Which pressure yields a lattice parameter a of 5.4604 Å (within 0.0070 Å) for Rb2Sn2I3Cl3 (Pmmm)? We answer with PET-OMat-S calculations in UPET 0.3.1. Runs are possible at 0, 0.5, 1 and 2 GPa, and at no other setting.

The first run, at 0 GPa, gives 5.5440 Å.

The current result is too high. We use the fact that pressure usually shortens the lattice parameters and choose 1 GPa as the next setting. This run gives 5.4628 Å. That is close enough to the target 5.4604 Å, and the search ends. It takes two runs in total.